A search among crystals that contain carbon for a prescribed minimum direct gap

Sequential PBE calculations in FLEUR are used to identify, among 9 crystals that contain carbon, a crystal with a minimum direct gap of 0.772 eV within 0.050 eV.

For guidance, the already known mean atomic mass of the candidates is tabulated below.

```
candidate        mean atomic mass (u)
SiC (R-3m)                      20.05
GeSnC14 (P-4m2)                 22.47
Si3SnC4 (P3m1)                  31.38
VGaC2 (P6_3mc)                  36.17
HfSi7C8 (P3m1)                  29.45
SnC3 (P-4m2)                    38.69
Al4C3 (R-3m)                    20.57
BC2N (Pmm2)                     12.21
SiSnC2 (I-42d)                  42.70
```

The selection is guided by earlier results for crystals that contain carbon: in these, the minimum direct gap mostly falls as the mean atomic mass rises.

Initial candidate: Al4C3, with 2.015 eV. Since the result is too high, the next candidate has a higher mean atomic mass. SnC3, with 38.69 u, gives 0.579 eV. A straight line through the last two results places the target at a mean atomic mass of about 36.25 u. The closest remaining candidate is VGaC2 (36.17 u), which gives 0.785 eV. As this result lies within tolerance of the target value, this crystal is the one sought.